## A worked search: the minimum direct gap of crystals of four elements

Which of 14 crystals of four elements had a minimum direct gap of 1.8 eV, within 0.2 eV? To find out, we calculated the minimum direct gap of one candidate at a time, using HSE06@PBE in GPAW. As a first step, done beforehand, the crystal structures had been relaxed with r2SCAN.

To guide the search, we used the mean atomic mass, which was already known for all candidates. The table below gives it.

| candidate | structure | mean atomic mass (u) |
|---|---|---|
| Zn3Cd3TeS5 | P3m1 | 68.4 |
| SrCa3Zn2N4 | Amm2 | 39.5 |
| Ag2GePbS4 | Ama2 | 78.0 |
| SiGeSn2O8 | Imm2 | 38.8 |
| CsInMo2O8 | P-3m1 | 47.3 |
| AlGa4BN6 | P3m1 | 33.4 |
| ZnCd2Se2S | I-4m2 | 80.0 |
| Ta3NbN4O4 | Cm | 63.0 |
| ZrSnPb2O6 | Cm | 72.0 |
| Al3Ga3Sb2As4 | Cm | 69.4 |
| SrCaPt2O6 | P-6m2 | 61.4 |
| Li2ZrWO6 | R3 | 38.5 |
| NaTeHO4 | P2_1/c | 30.8 |
| NaLaSn2O6 | Imm2 | 49.5 |

We used a trend seen in earlier results for crystals of four elements: those with a higher mean atomic mass mostly had a smaller minimum direct gap. This guided which candidate we picked. The first candidate was Ta3NbN4O4, and its minimum direct gap came out as 3.6 eV. The last value was too high, so we looked for a higher mean atomic mass. With 80.0 u, ZnCd2Se2S fit, and it gave 1.7 eV. Since this matched the target of 1.8 eV closely enough, we had found the crystal we wanted.